The task is to find the biaxial strain in the (001) plane at which the density of Ba3Zr2HfO9 (Cmmm) reaches 7.10 g/cm³, within 0.03 g/cm³. This is answered by calculations with PBEsol in VASP. Runs are possible at -3, -1.5, 0, +1.5 and +3 %, and at no intermediate or other setting.

Starting at 0 %, the calculation gives 6.96 g/cm³. With the value too low, the choice of the next setting follows from physics: stretching a crystal usually lowers its density. The run at -1.5 % gives 7.11 g/cm³. The target is thus met within the tolerance, and the search concludes after two runs. By interpolation between the runs, a value of exactly 7.10 g/cm³ corresponds to about -1.40 %.